Which biaxial strain in the (100) plane gives TeO2 (P4_12_12) a strain normal to the plane of -2.880 %, allowing 0.300 %? The answer comes from calculations with PET-OMAD-S, run in UPET. Runs can only be done at -3, -1.5, +1.5 and +3 %. Nothing in between is available.

Starting at +3 %, the calculation returns -3.684 %. The value so far is too low. Since a crystal that is stretched in a plane usually gets thinner across it, the next run moves to -1.5 %, which gives 1.971 %.

With the target bracketed by -1.5 % and +3 %, the next setting is +1.5 %. The result is -2.056 %. The search ends without a setting inside the tolerance. -2.880 % falls between the results for +1.5 % and +3 %. Closest: +3 %, with -3.684 %. Interpolating linearly between the two gives roughly +2.3 %.